### The minimum direct gap of crystals of space group R3m and the search for a target value

For 9 crystals of space group R3m, a minimum direct gap of 1.789 eV is sought, within 0.200 eV. One candidate at a time is calculated, using G0W0@PBE in VASP. Relaxation of the structures was done beforehand, with PBE. For each candidate, the mean atomic mass is known in advance. The values are as follows.

| candidate | mean atomic mass (u) |
|---|---|
| MgHfO3 | 50.2 |
| InBN2 | 38.4 |
| Zr2Fe2AsI | 82.7 |
| InAlSb2 | 96.3 |
| LaScSb2O6 | 52.3 |
| AlInO3 | 38.0 |
| PbTiO3 | 60.6 |
| KBrO3 | 33.4 |
| NaBiSeS | 85.8 |

Among crystals of space group R3m, a higher mean atomic mass has mostly been found together with a smaller minimum direct gap. The choice of candidates is guided by this.

A first calculation is made for InBN2. It gives 1.515 eV.

The result is too low. A lower mean atomic mass is therefore sought. KBrO3 is chosen (33.4 u), and it gives 6.599 eV.

A straight line through the last two results puts the target at a mean atomic mass of about 38.1 u. Of the crystals left, AlInO3 comes nearest, with 38.0 u. It gives 3.871 eV.

Among the untried candidates, none has a mean atomic mass between 38.0 u and 38.4 u. This interval is where the wanted crystal is expected, given the results so far and the search rule. The search is therefore ended without a hit. The closest value was 1.515 eV, for InBN2.